The question here is which biaxial strain in the (001) plane brings the density of NiIrSiGe (Pm) to 10.81 g/cm³, within 0.01 g/cm³. We answer it with PBEsol calculations in VASP. Results can be obtained for -2.25, -1.5, -0.75 and 0 % and nothing in between.

The first run, at 0 %, gives 10.67 g/cm³. With the current value too low, we can use a simple physical fact. Stretching a crystal usually lowers its density. Following this, the search moves to -1.5 % and obtains 10.82 g/cm³. That is close enough, and the search ends.